Dependence of the transverse strain of CdCu2 (P6_3/mmc) on the strain along [11-20] under uniaxial stress

This section determines the strain along [11-20] under uniaxial stress that brings the transverse strain of CdCu2 (P6_3/mmc) to −0.69 %, to within 0.07 %, using PET-OMat-S as implemented in UPET 0.3.1. Calculations are available only at the settings -2, -1, +1 and +2 %.

Starting at +1 %, the calculation produces −0.36 %. The value so far is too high. Since a crystal that is stretched in one direction usually shrinks across it, the next run used +2 %, which gave −0.70 %. This meets the target of −0.69 % within the tolerance, and the search concludes after two runs.